**A target band gap among crystals of two elements**

The search covers 12 crystals of two elements. For each candidate, VASP calculates the band gap with HSE03. The target is 3.500 eV, with a tolerance of 0.200 eV. Structure relaxation was done in a separate step with LDA. The table below gives the known mean atomic mass of each candidate.

| candidate | structure | mean atomic mass (u) |
|---|---|---|
| MgS | wurtzite | 28.18 |
| GeO2 | I4_1/amd | 34.88 |
| ZnS | wurtzite | 48.72 |
| Li2O | Pn-3m | 9.96 |
| LiF | rock salt | 12.97 |
| SiC | R-3m | 20.05 |
| MnTe2 | Pa-3 | 103.38 |
| SiGe9 | Cm | 68.18 |
| CdS | wurtzite | 72.23 |
| HgS | wurtzite | 116.33 |
| CeO2 | fluorite | 57.37 |
| TaN | rock salt | 97.48 |

Earlier results cover crystals of two elements. They show that a higher mean atomic mass mostly comes with a smaller band gap. The workflow uses this to pick candidates. MnTe2 is calculated first. It gives 0.000 eV. The target is higher than this result. The next choice is CdS, whose mean atomic mass is lower, at 72.23 u. It gives 2.139 eV. From the two latest results, a linear estimate puts the target at a mean atomic mass of 52.41 u. The next candidate is ZnS, whose mean atomic mass is 48.72 u. The calculation gives 3.459 eV. Its result matches the target of 3.500 eV within the tolerance. This crystal is the one sought.